Screening crystals that contain indium by Debye temperature

Our goal is a Debye temperature of 243.13 K, within 10.00 K, among 11 crystals that contain indium. We run PBE+D3(BJ) in CP2K on one candidate at a time. The table below lists the mean atomic mass of each candidate, which is already known.

| candidate | mean atomic mass (u) |
|---|---|
| AlIn2As3 (I-4m2) | 80 |
| AlGaIn2Sb4 (R3m) | 102 |
| Al2GaInO6 (R3) | 33 |
| InN (wurtzite) | 64 |
| GaInO3 (P6_3/mmc) | 47 |
| AlInSbAs (Pmm2) | 85 |
| In2PN (P-4m2) | 69 |
| InAlN2 (P-4m2) | 42 |
| GaInSb2 (R3m) | 107 |
| LiInTe2 (I-42d) | 94 |
| InSb (wurtzite) | 118 |

We can use a trend from earlier results here. For crystals that contain indium, those with a higher mean atomic mass mostly have a lower Debye temperature. We start with In2PN, which gives 302.99 K. Too high. We pick AlIn2As3, whose mean atomic mass is higher at 80 u, and obtain 271.09 K. From a straight line through the last two results, the target should sit at a mean atomic mass of about 90 u. LiInTe2, with 94 u, is the nearest remaining candidate and gives 167.83 K. The last two results give a linear estimate of about 84 u for the mean atomic mass. Of the crystals still left, AlInSbAs (Pmm2) is closest at 85 u. Its result is 258.70 K. The search stops here with no hit. Judging from the results and the selection rule, the mean atomic mass of the wanted crystal should lie between 85 u and 94 u, and no candidate left on the list has a mean atomic mass in that window. For reference, the nearest value came from AlInSbAs (Pmm2): 258.70 K.